Which of 14 sheets that contain sulfur has an electron affinity of 5.00 eV (tolerance 0.07 eV)? Candidates are evaluated sequentially with optB86b-vdW in VASP 6.6.1. Crystal structures were relaxed beforehand with PBE+D3(BJ). The band gap of the candidates, known from previous calculations, is listed below.

```
candidate          form  band gap (eV)
InS            4 layers           1.05
WMo2S6     single layer           1.73
MoTeS          2 layers           0.92
ZrS2           3 layers           0.95
GaS            3 layers           1.89
Zr2HfS6        2 layers           1.01
PtSnS4         2 layers           1.22
Bi2S2O         2 layers           0.65
MoSeS      single layer           1.68
WSeS       single layer           1.79
ZrHf2S6    single layer           1.15
MgAu2SiS4  single layer           1.85
MoS2           5 layers           0.86
Pd3P2S8        3 layers           1.48
```

Earlier results for sheets that contain sulfur show that a larger band gap mostly accompanies a smaller electron affinity. This trend guides the choice of candidates. The first candidate, MgAu2SiS4, gives an electron affinity of 3.59 eV. The last value lies below the target. Moving to a smaller band gap, MoTeS (0.92 eV) is calculated, and 5.14 eV is obtained. A linear estimate in band gap gives about 1.00 eV. The best match left is Zr2HfS6 (1.01 eV), with 5.47 eV. Contrary to the rule, the result for Zr2HfS6 is further from the target. Band gap therefore does not fully control the result. Since the result is too high, the next candidate has a larger band gap. PtSnS4, with 1.22 eV, gives 5.02 eV. The crystal therefore matches the target of 5.00 eV within tolerance, after four runs.